This part of the report searches 12 crystals of three elements for one with an effective hole mass of 2.34 mₑ, within 0.07 mₑ, and the effective hole mass of each candidate is calculated in turn with PBEsol in Quantum ESPRESSO. From earlier calculations, the minimum direct gap is available for every candidate, as shown in the following table.

```json
[
  {"candidate": "ScGa5N6 (Cm)", "minimum direct gap (eV)": 2.16},
  {"candidate": "CaAs2C (R-3m)", "minimum direct gap (eV)": 0.55},
  {"candidate": "CsBrO3 (R3m)", "minimum direct gap (eV)": 3.87},
  {"candidate": "Al5In2P7 (R3m)", "minimum direct gap (eV)": 1.81},
  {"candidate": "TiSiO4 (Pmmm)", "minimum direct gap (eV)": 1.25},
  {"candidate": "ZnPb3Se4 (P3m1)", "minimum direct gap (eV)": 1.22},
  {"candidate": "LiBeP (P4/nmm)", "minimum direct gap (eV)": 1.52},
  {"candidate": "Ga4InP5 (Cm)", "minimum direct gap (eV)": 1.40},
  {"candidate": "MgMoN2 (P6_3/mmc)", "minimum direct gap (eV)": 1.65},
  {"candidate": "Zn3CdTe4 (P3m1)", "minimum direct gap (eV)": 0.89},
  {"candidate": "HfSiO4 (I4_1/amd)", "minimum direct gap (eV)": 5.90},
  {"candidate": "Cd7Se6S (Imm2)", "minimum direct gap (eV)": 0.48}
]
```

For crystals of three elements, earlier results indicate that a larger minimum direct gap usually goes together with a larger effective hole mass. This helped in deciding which candidate to try. I started with Al5In2P7, and its effective hole mass comes out as 0.35 mₑ. This is too low, so the next candidate should have a larger minimum direct gap: HfSiO4, with a minimum direct gap of 5.90 eV, which gives 2.36 mₑ. This is close enough to the target of 2.34 mₑ, so this crystal is the one that was sought, found after two runs.